**BN (P-6m2): the number of layers for a given band gap**

The question is which number of layers brings the band gap of BN (P-6m2) to 7.40 eV within 0.03 eV. It is answered by runs with GLLB-SC in GPAW 26.7.0. Before these calculations, all crystal structures had been relaxed with rev-vdW-DF2. Runs are possible only at 1, 2, 3 and 4 layers.

The first run, at 4 layers, gives 7.28 eV.

The first run used an end setting. Its result is too low. So the remaining candidates all lie on one side. The run at 2 layers comes next. It yields 7.48 eV.

The target lies between the results at 2 layers and 4 layers. So the next run is at 3 layers, between them. It gives 7.38 eV.

This lies within the tolerance. The search ends after three runs.